## Finding the share of Sc replaced by Al that gives ScInN2 (R3m) its target lattice parameter c

The question for ScInN2 (R3m) is at which share of Sc replaced by Al its lattice parameter c reaches 16.5120 Å, within 0.0300 Å. We answer it with PBEsol calculations in Quantum ESPRESSO 7.5. The settings available for runs are 0, 33.3, 66.7 and 100 %, and only those.

We start at 33.3 % and get 16.5736 Å. Too high so far. One run is not enough to know which way to go, so a second one at 66.7 % follows, giving 16.4122 Å. The search ends without a match. 33.3 % and 66.7 % are neighbouring settings whose results bracket 16.5120 Å, yet both miss the tolerance. Best available: 33.3 %, with 16.5736 Å. Interpolating linearly between them gives about 46 %.